To establish the biaxial strain in the (0001) plane at which the mean nearest-neighbour distance of Ni2RuSi6 (P-3m1) equaled 2.351 Å to within 0.001 Å, a series of PBEsol calculations was run in VASP 6.6.1. Only the settings 0, +0.8, +1.6 and +2.4 % were available for the calculations.

The starting point was 0 %, with a result of 2.346 Å. The value obtained so far was too low. Since stretching a crystal usually moves its atoms apart, the search moved to +1.6 %, which gave 2.356 Å. Drawing a straight line through the last two points gave an estimate of about +0.80 %. The nearest available setting was +0.8 %, which gave 2.351 Å. The run at +0.8 % gave 2.351 Å, which met the target of 2.351 Å, after three runs in total.